The question addressed by these PET-OMAD-S calculations in UPET is at which thickness of a film with (10-10) faces the mean nearest-neighbour distance of RhTe2 (CdI2 type) equals 2.5961 Å, within a tolerance of 0.0010 Å. Runs can be performed at 6.8, 10.2, 13.5 and 16.9 Å, and at no settings in between.

We start at 6.8 Å, where the calculation yields 2.5930 Å. The opening run sat at one end of the available settings, and the value it produced was too low. The remaining candidates all lie on one side, so 13.5 Å comes next. Its result is 2.6063 Å. The target falls between the values obtained at 6.8 Å and 13.5 Å. A run at 10.2 Å, which lies between them, gives 2.5955 Å. This meets the target of 2.5961 Å within the tolerance, so the search stops after three runs.